## Finding the strain along [0001] under uniaxial stress that gives Ti4AlCoN2 (P-6m2) a chosen density of states near the Fermi level

We want the strain along [0001] under uniaxial stress that brings the density of states near the Fermi level of Ti4AlCoN2 (P-6m2) to 0.762 states/eV per atom, to within 0.004 states/eV per atom. Calculations with PBEsol in FLEUR MaX-R8.1 are used to find it. We did not relax the structures with the same method: that step was done with r2SCAN. The workflow can run calculations only at -3, -1.5, 0, +1.5 and +3 %.

The first run, at 0 %, gives 0.739 states/eV per atom. Since the result is too low and a single point says nothing about the direction, we add a run at +1.5 %, which gives 0.756 states/eV per atom. We moved in the right direction but are not there yet. Going further, to +3 %, gives 0.765 states/eV per atom. That is close enough to 0.762 states/eV per atom to fall within the tolerance, and the search stops after three runs.